A target volume per atom among crystals of space group P6_3/mmc

We have 10 crystals of space group P6_3/mmc and want one with a volume per atom of 9.909 Å³, give or take 1.000 Å³. The volume per atom is obtained from r2SCAN calculations in the unnamed code, for one candidate after another. We already have the mean atomic mass for all candidates. These values are listed here.

```
candidate  mean atomic mass (u)
Ti4AlC3                      32
KBr                          60
MgH                          13
Pb2B                        142
ScCrC2                       30
Cr                           52
In                          115
Sr3Y                         88
Sc2Al                        39
AgCl                         72
```

For crystals of space group P6_3/mmc, previous results suggest that the volume per atom is mostly larger where the mean atomic mass is higher. The choice is guided by this.

We start with In, whose volume per atom comes out as 26.458 Å³.

The result lies above the target. We therefore move to KBr, with a lower mean atomic mass of 60 u, and obtain 44.794 Å³.

This is a step in the wrong direction: KBr departs from the target despite the rule of thumb. So the mean atomic mass does not decide everything, and we carry on. To bring the value down, we pick ScCrC2, whose mean atomic mass of 30 u is lower. This yields 10.232 Å³.

That matches 9.909 Å³ within the tolerance, so this crystal is the one sought, found after three runs.